In this part we want to find which of 13 crystals that contain boron has a maximum zone-centre phonon frequency without LO shift of 1343.56 cm⁻¹, within 30.00 cm⁻¹. The maximum zone-centre phonon frequency without LO shift is calculated for one candidate at a time with PET-OMat-S in UPET 0.3.1.

From earlier calculations we already know the mean nearest-neighbour distance for every candidate. These values are shown here:

| candidate | mean nearest-neighbour distance (Å) |
|---|---|
| AlInB2N4 (P-4m2) | 1.7444 |
| Mn3CoB4 (Pm) | 1.9776 |
| InBN2 (R-3m) | 2.0104 |
| VBO3 (R-3c) | 1.5227 |
| Al3GaB2Sb6 (P31m) | 2.4703 |
| Zr6SiSnB (P-6) | 2.7126 |
| InCuB2C2 (P-3m1) | 1.9529 |
| B3P2N (P3m1) | 1.7750 |
| RbB2C6 (Amm2) | 1.6429 |
| Al2B2SbN3 (Cm) | 1.6967 |
| GaB2As3 (Imm2) | 2.1543 |
| GaBP2 (P-4m2) | 2.1217 |
| MnRhB2P2 (Pm) | 2.0872 |

To pick candidates, we used a trend from earlier results for crystals that contain boron. There, a larger mean nearest-neighbour distance mostly comes with a lower maximum zone-centre phonon frequency without LO shift. We started with MnRhB2P2, which gives 647.88 cm⁻¹. This is too low, so next we tried a crystal with a smaller mean nearest-neighbour distance: RbB2C6, whose mean nearest-neighbour distance is 1.6429 Å. It gives 1335.33 cm⁻¹. Since this is within the tolerance of the target, we can stop here.